The task is to find the strain along [001] under uniaxial stress at which Ti4Si7Ge (C2) has a density of 4.43 g/cm³, to within 0.01 g/cm³. The density is calculated with PBE in VASP. Keep in mind that the crystal can be computed at -1.2, 0, +1.2 and +2.4 % only.

The search begins with a run at +2.4 %, which gives 4.35 g/cm³.
It is known that stretching a crystal usually lowers its density. Since the value so far is too low, this points the search toward 0 %, and that setting gives 4.43 g/cm³.
The search is therefore complete after two runs, with the result within the tolerance.